The Grüneisen parameter of crystals that contain tellurium: finding a suitable crystal

Our task is to find, among 15 crystals that contain tellurium, a crystal whose Grüneisen parameter equals 0.60 within 0.05. Calculations with PBEsol in VASP are carried out for one candidate at a time.

Earlier work has established the Debye temperature of all candidates. The values are as follows.

| candidate | elastic Debye temperature (K) |
|---|---|
| K4Li4Te3S (I4mm) | 227.7 |
| MgCd2Te3 (I-4m2) | 165.5 |
| Cd2HgTeS2 (P3m1) | 169.1 |
| CdHgTeSe (R3m) | 152.2 |
| MgCd2TeS2 (P3m1) | 207.5 |
| Ca3PbTe4 (Pm-3m) | 218.8 |
| YTlTe2 (R-3m) | 182.5 |
| Sr4TeS3 (Pm-3m) | 290.4 |
| ZnCd2Te3 (I-4m2) | 178.0 |
| HgCdTe2 (P3m1) | 143.9 |
| Be4TeS3 (P-43m) | 537.5 |
| Bi4Te3 (R-3m) | 167.2 |
| Sr2TeSe (P4/mmm) | 234.1 |
| Be2TeSe (I-42d) | 381.4 |
| CdHg2Te3 (I-4m2) | 142.8 |

The choice is guided by a tendency seen in earlier results for crystals that contain tellurium: a higher Debye temperature mostly goes with a larger Grüneisen parameter.

The search starts at K4Li4Te3S, whose calculated Grüneisen parameter is 1.38. Too high a value calls for a lower Debye temperature. The next candidate is CdHg2Te3, at 142.8 K, and it yields 0.62. The result matches the target of 0.60 within the tolerance, so this is the crystal we were looking for.